Exercise: search 12 crystals of space group Cm for a band gap of 2.591 eV. The tolerance is 0.100 eV. We calculate one candidate at a time with r2SCAN+rVV10 in the unnamed plane-wave code. Before these calculations, all structures had been relaxed with PBE. The following table lists the mean atomic mass of each candidate, which is known beforehand.

```json
[
  {"candidate": "Ga3In3B2N8", "mean atomic mass (u)": 43},
  {"candidate": "TaNb3Sb2As2", "mean atomic mass (u)": 107},
  {"candidate": "TaNb3Bi2As2", "mean atomic mass (u)": 128},
  {"candidate": "TaNb3As2P2", "mean atomic mass (u)": 84},
  {"candidate": "FeSnBi2O6", "mean atomic mass (u)": 69},
  {"candidate": "Zn2Al3InO8", "mean atomic mass (u)": 32},
  {"candidate": "ZnSnBi2O6", "mean atomic mass (u)": 70},
  {"candidate": "Fe2CoNi", "mean atomic mass (u)": 57},
  {"candidate": "NiSnBi2O6", "mean atomic mass (u)": 69},
  {"candidate": "MnZnS2", "mean atomic mass (u)": 46},
  {"candidate": "Zn2Al3GaO8", "mean atomic mass (u)": 29},
  {"candidate": "Sc2AlGaInN5", "mean atomic mass (u)": 37}
]
```

Among crystals of space group Cm, a higher mean atomic mass mostly goes with a smaller band gap. This is known from earlier results. It helps us choose the next candidate. First we take TaNb3Bi2As2. Its band gap is 0.000 eV. We are below the target. We therefore move to a lower mean atomic mass. The candidate Fe2CoNi has 57 u and gives 0.000 eV. That value is too low. A lower mean atomic mass should help, so we try Zn2Al3GaO8 (29 u). The result is 2.711 eV. The linear estimate gives a mean atomic mass of 30 u. The best match left is Zn2Al3InO8, at 32 u. The calculation gives 2.587 eV. The value 2.587 eV for Zn2Al3InO8 lies within the tolerance. So Zn2Al3InO8 is the answer, found after four runs.